Searching over strain along [110] under uniaxial stress for a target transverse strain in Mg2Pb (antifluorite)

At which strain along [110] under uniaxial stress does the transverse strain of Mg2Pb (antifluorite) come to 0.44 %, within 0.05 %? I answered this with PBE calculations in SIESTA 5.4.2. The settings are limited to -2, -1, +1 and +2 %, so any run has to use one of them.

I started at +2 %, which gave −0.51 %.

The value so far is too low. Since a crystal that is stretched in one direction usually shrinks across it, I moved to −1 %, which gave 0.21 %.

A straight line through the last two runs reaches the target at about −2.0 %. The nearest setting available is −2 %, and it gave 0.46 %.

Since this lies within the tolerance, no further runs were needed. The search took three runs in total.